For MoTeSe (R3m), we search for the share of Mo replaced by W that brings the band gap to 0.864 eV within 0.008 eV. Each run is an MS2 calculation in VASP 6.6.1. We took the structures as relaxed with r2SCAN+D3(BJ) and did not relax them again. The choice is limited to 0, 33.3, 66.7 and 100 %. Runs at other settings are not possible.

The search begins at 100 %, with a result of 0.954 eV.

Because the first run already sat at the end of the range and came out too high, every remaining setting lies on one side of it. We therefore continued with 66.7 % and obtained 0.920 eV.

Drawing a straight line through the last two results, we expect the target at about 12 %. The nearest setting we can use is 0 %, and it gives 0.787 eV.

From the last two runs, a linear estimate gives about 39 %. At 33.3 %, the nearest available setting, the result is 0.864 eV.

Since this is within the tolerance, we stop here.

For reference, every run is collected in the following table in the order it was carried out.

```json
[
  {"share replaced (%)": 100, "band gap (eV)": 0.954},
  {"share replaced (%)": 66.7, "band gap (eV)": 0.920},
  {"share replaced (%)": 0, "band gap (eV)": 0.787},
  {"share replaced (%)": 33.3, "band gap (eV)": 0.864}
]
```